Goal: find, among 10 films that contain silicon, one with an electron affinity of 3.703 eV (±0.100 eV). Each candidate is calculated in turn with PBE+D3 in VASP 6.6.1. Geometries come from an earlier relaxation with PBEsol.

Here are the candidates with their band gap, taken from earlier calculations:

```
candidate       crystal structure             film  band gap (eV)
SiGeO4(100)                  C2/m           13.1 Å          0.399
Si2PbC3(11-20)               P3m1            9.9 Å          0.466
MgSiN2(11-20)                 R3m            9.2 Å          1.569
Si2GeC(100)                Pmn2_1            9.9 Å          0.370
SiC(10-10)                 P6_3mc  8.0 Å, H-capped          2.751
Li2CdSiO4(100)               C2/m           14.4 Å          1.744
SiGe7(001)                   C2/m  8.0 Å, H-capped          1.118
SiO2(010)                      Cc           13.1 Å          1.648
SiGe2Sn(11-20)                R3m  8.2 Å, H-capped          1.043
SnGeSiC(11-20)                R3m            7.5 Å          0.155
```

Going by past results for films that contain silicon, those with a larger band gap mostly show a smaller electron affinity, and the candidate is chosen accordingly.

First up: SiGe2Sn(11-20), giving 3.488 eV.

Fell short. Next, Si2PbC3(11-20), whose band gap is smaller at 0.466 eV, gives 3.756 eV.

It matches 3.703 eV, which ends the search after two runs.